Films that contain sulfur: picking a crystal by its ionisation energy

Find one of 14 films that contain sulfur whose ionisation energy is 3.5 eV, within 0.1 eV. You compute the candidates one after another using PBEsol in GPAW.

The table below lists the band gap of each candidate, taken from earlier calculations.

| candidate | crystal structure | film | band gap (eV) |
|---|---|---|---|
| Zn2CdS3(110) | Cmc2_1 | 11.7 Å | 2.110 |
| Hg2SeS(010) | Cm | 10.6 Å | 0.734 |
| BeCdSeS(11-20) | R3m | 5.8 Å | 2.230 |
| Pb3C3S2O7(010) | – | 8 Å, S at the surface | 2.193 |
| MgCd2S3(100) | Pmn2_1 | 6.1 Å | 2.173 |
| Pb2P2S7(001) | C2 | 14.6 Å | 1.696 |
| Mg3Se2S(010) | Cmc2_1 | 3.6 Å | 3.245 |
| TiAg4S4(100) | I-42m | 11.8 Å | 0.855 |
| Ge3Sn2Te3S2(010) | Cm | 6.2 Å | 0.320 |
| Cd3SeS2(110) | Cmc2_1 | 12.6 Å | 1.510 |
| Li2S(11-20) | P6_3/mmc | 5.8 Å | 2.961 |
| Zn5Se3S2(110) | – | 10 Å, S at the surface | 1.757 |
| KCu3S2(100) | C2/m | 19.8 Å | 0.303 |
| Cu4Ag2S3(001) | – | 8 Å, Ag at the surface | 0.622 |

Among films that contain sulfur, those with a larger band gap mostly have a higher ionisation energy in earlier results, and this guides our choice. TiAg4S4(100) comes first, with an ionisation energy of 5.7 eV. That is too high, so the next candidate has a smaller band gap: KCu3S2(100), with 0.303 eV. It gives 3.5 eV. KCu3S2(100) yields 3.5 eV and meets the target. This takes two runs in total.